# Finding the biaxial strain in the (001) plane that gives Os2Bi2O7 (Fd-3m) the wanted volume per atom

I want to find the biaxial strain in the (001) plane at which Os2Bi2O7 (Fd-3m) has a volume per atom of 12.46 Å³, to within 0.01 Å³. The runs use PBEsol in VASP 6.6.1. Runs are possible only at the following settings: -0.75, 0, +0.75 and +1.5 %.

The run at 0 % comes out at 12.56 Å³. The value so far is too high. Since stretching a crystal usually gives it more volume, the next run moves to −0.75 %, which gives 12.46 Å³. The result is within the tolerance, so no further runs are needed. The search took two runs in total.